We seek, among 13 crystals that contain vanadium, a crystal with an elastic constant C44 of 80.7 GPa to within 5.0 GPa. Each candidate is calculated in turn with r2SCAN, using the unnamed code.

Earlier calculations provide the volume per atom for every candidate, as collected below.

| candidate | structure | volume per atom (Å³) |
|---|---|---|
| TaVMoC2 | R3m | 11.441 |
| V2Mo | cubic Laves | 14.154 |
| V2FeMo | Heusler | 12.853 |
| VN | rock salt | 8.604 |
| VRuGe2 | Heusler | 14.219 |
| Ti2VCN2 | I4/mmm | 9.334 |
| VO2 | I4/mmm | 23.278 |
| VSiC2 | P3m1 | 10.898 |
| Ta2NbVC2 | P3m1 | 13.173 |
| HfV3N4 | P4/mmm | 9.558 |
| V3Si | Pm-3n | 12.789 |
| V2MnCoSb2 | R3m | 16.071 |
| Ta2VMoC2 | P3m1 | 12.737 |

Earlier results for crystals that contain vanadium show that those with a larger volume per atom mostly have a lower elastic constant C44. This guides the choice among the candidates.

1. The search starts with HfV3N4, and the result is 127.5 GPa.
2. Since the result exceeds the target, we turn to a larger volume per atom and take Ta2NbVC2, with 13.173 Å³, which gives 104.6 GPa.
3. On a linear estimate from the last two results, the target corresponds to a volume per atom of roughly 16.946 Å³. The closest remaining candidate is V2MnCoSb2, at 16.071 Å³, which yields 80.1 GPa.

The value lies within the tolerance, so this is the crystal the search was meant to find.